Among 12 crystals that contain lead, one with a net spin moment per atom of 0.336 μB within 0.030 μB is sought. PBEsol calculations in VASP, one candidate at a time.

Known densities of states near the Fermi level of the candidates, taken from earlier calculations, are listed below.

```
candidate           DOS within 0.2 eV of the Fermi level (states/eV per atom)
TiTaPb2O6 (P4/mmm)                                                      0.291
CrPbO4 (Cmmm)                                                           0.421
SrZrVPbO6 (F-43m)                                                       0.327
Ba2RuPbO6 (P4/mmm)                                                      0.210
Mn3Ge2Pb (P6/mmm)                                                       0.483
Cr4AlPbC2 (P-6m2)                                                       0.954
TaMnSi2Pb2 (C2/m)                                                       0.595
TiRuPb2O6 (I4/m)                                                        0.320
HfRuPb2O6 (Fm-3m)                                                       0.303
CrPb2 (P6_222)                                                          0.623
ZrRuPb2O6 (Amm2)                                                        0.352
ZnCoPb2O4 (P4/mmm)                                                      0.490
```

Among crystals that contain lead, those with a higher density of states near the Fermi level have mostly had a larger net spin moment per atom in earlier results, which guides the search. The first candidate, HfRuPb2O6, gives 0.200 μB. Since the target is undershot, the next candidate is ZrRuPb2O6, whose density of states near the Fermi level is higher at 0.352 states/eV per atom, and it returns 0.139 μB. Against the rule of thumb, the result for ZrRuPb2O6 moved away from the target. Density of states near the Fermi level alone does not decide it. Search continues. Since the target is undershot, the next candidate is Mn3Ge2Pb, whose density of states near the Fermi level is higher at 0.483 states/eV per atom, and it returns 0.952 μB. By a straight line through the last two results, the target lies near a density of states near the Fermi level of 0.384 states/eV per atom. CrPbO4, at 0.421 states/eV per atom, comes nearest and gives 0.332 μB. Close enough to 0.336 μB, so this is the crystal sought.